Tuning the volume per atom of AlGa5PN5 (P3m1) by biaxial strain in the (0001) plane

For AlGa5PN5 (P3m1) I look for the biaxial strain in the (0001) plane that brings the volume per atom to 13.359 Å³ within 0.040 Å³. The runs are PBE+D3 calculations done in CP2K. For this question I am restricted to runs at 0, +1.5, +3 and +4.5 %.

Beginning with +4.5 %, I get 13.681 Å³. Because stretching a crystal usually gives it more volume, a value that is too high tells me which side to search. I choose +1.5 % and obtain 13.102 Å³.

On a straight line through the last two runs the target lies at about +2.8 %, so I go to +3 %, the nearest setting on offer. It gives 13.387 Å³. With this value inside the tolerance, the search is complete after three runs.